## Finding the right density among crystals of three elements

Which of 16 crystals of three elements has a density of 1.819 g/cm³, to within 0.300 g/cm³? To find out, the density is calculated for one candidate at a time with PBEsol in the unnamed code.

The table below gives the mean atomic mass, already known, for each of the candidates.

```
candidate,mean atomic mass (u)
LiYGe (P6_3mc),56.2
Cu2AuCl3 (P-3m1),71.7
NbWC (P4/nmm),96.3
Ti2AlRu (P3m1),55.9
AgBSe2 (I-42d),69.2
BaTiO3 (P2_1/m),46.6
Zn5Te2Se3 (R3m),81.9
AlIn3As4 (Cm),83.9
Co3Ru2Si10 (R-3m),44.0
ZrHfAl4 (F-43m),62.9
Zn2Cd3O5 (R-3m),54.8
Sc3GeC2 (P6_3/mmc),38.6
Ni3Au3Sn2 (Pmm2),125.6
ZrNi4As2 (P4_2/mnm),68.0
Na5LiC6 (Imm2),16.2
Lu2Mn2O7 (Fd-3m),52.0
```

Previous results for crystals of three elements suggest a useful rule: where the mean atomic mass is higher, the density is mostly higher too. The search makes use of this.

The first candidate is Lu2Mn2O7, with a density of 8.174 g/cm³. Since the value is above the target, a crystal with a lower mean atomic mass comes next. Na5LiC6, whose mean atomic mass is 16.2 u, yields 1.622 g/cm³. That settles it: this is the crystal that meets the target of 1.819 g/cm³.